This section determines, by r2SCAN+D3(BJ) calculations in VASP 6.6.1, the pressure that brings the effective electron mass of AlB3N4 (Imm2) to 0.614 mₑ within 0.009 mₑ. Only the settings 0, 1.5, 3 and 4.5 GPa can be computed.

Starting at 0 GPa, the result is 0.700 mₑ. With 3 GPa, the next run gives 0.564 mₑ. This setting was chosen because the first run, made at the outermost available setting, gave a value above the target, which leaves settings on one side only. From the last two runs a linear estimate gives about 1.9 GPa, so the next run is at 1.5 GPa, the nearest setting to it. It returns 0.617 mₑ. The tolerance is met, and no further runs are needed. The search took three runs.